Search over strain along [100] under uniaxial stress for a target volume per atom in BaSrZr2O6 (P4/mmm)

We search for the strain along [100] under uniaxial stress at which the volume per atom of BaSrZr2O6 (P4/mmm) reaches 14.722 Å³ within 0.010 Å³, using r2SCAN calculations in VASP. The available settings are limited to -0.75, 0, +0.75 and +1.5 %.

We start at 0 % and obtain 14.586 Å³. The current value is too low. Since stretching a crystal usually gives it more volume, the next run uses +1.5 % and gives 14.719 Å³. This satisfies the tolerance, and the search concludes.